Calculations in SIESTA 5.4.2 with LDA give the density of states near the Fermi level of one candidate at a time. The search covers 9 crystals that contain iridium. The target is 0.23 states/eV per atom, within 0.03 states/eV per atom.

For every candidate, the mean atomic mass is known in advance:

| candidate | mean atomic mass (u) |
|---|---|
| Ni2PdIrSi4 (Pm) | 66 |
| Al2CuIr (Cmme) | 77 |
| IrRu5WMo (Amm2) | 122 |
| NiIrSi4 (P4/mmm) | 61 |
| NiIrSi4 (R-3m) | 61 |
| InIrAs (half-Heusler) | 127 |
| Ir5Re3 (Pmm2) | 190 |
| HfNiIrSi2 (Cccm) | 97 |
| TaIr5 (C2/m) | 190 |

A rule from earlier results applies to crystals that contain iridium. Those with a higher mean atomic mass mostly have a higher density of states near the Fermi level. So the mean atomic mass guides the choice. For TaIr5, the first candidate, the calculation gives 0.84 states/eV per atom. Too high. We move to a lower mean atomic mass and pick Ni2PdIrSi4 (66 u). The result is 0.24 states/eV per atom. It meets the tolerance. This crystal is the answer, found after two runs.